## Identifying a crystal with a prescribed minimum direct gap among crystals that contain germanium

The question considered here is which of 8 crystals that contain germanium reaches a minimum direct gap of 3.580 eV to within 0.100 eV. Calculations in VASP with PBEsol address it, candidate by candidate.

For each candidate, the mean nearest-neighbour distance has been determined in previous calculations, as summarised in the table below.

| candidate | structure | mean nearest-neighbour distance (Å) |
|---|---|---|
| Ag2GeS3 | Cmc2_1 | 2.3026 |
| Ge2OF2 | P4_2/nmc | 1.9606 |
| HfGeO4 | P2_1/c | 1.9209 |
| BaGeH2O4 | I-42d | 1.4746 |
| KLaGeO4 | P4/nmm | 2.1045 |
| Cs2GeSnI6 | R3m | 3.2003 |
| ZrSi3Ge2N8 | C2 | 1.7710 |
| SiGe2 | Imma | 2.4063 |

For crystals that contain germanium, previous results suggest that the mean nearest-neighbour distance and the minimum direct gap tend to move in opposite directions: those with a larger mean nearest-neighbour distance mostly have a smaller minimum direct gap. This serves as a guide in the present search. Starting with Ag2GeS3, the calculated minimum direct gap is 0.595 eV. To raise the result, a candidate with a smaller mean nearest-neighbour distance is selected, namely BaGeH2O4 (1.4746 Å). It yields 4.384 eV. The straight line defined by the last two results reaches the target at a mean nearest-neighbour distance of approximately 1.6503 Å. The next calculation is therefore made for ZrSi3Ge2N8, whose mean nearest-neighbour distance of 1.7710 Å is closest, and gives 1.849 eV. None of the untried candidates has a mean nearest-neighbour distance between 1.4746 Å and 1.7710 Å, which is the range that the results and the guiding rule indicate for the wanted crystal. The search is therefore closed without a result. The nearest value obtained was 4.384 eV, for BaGeH2O4.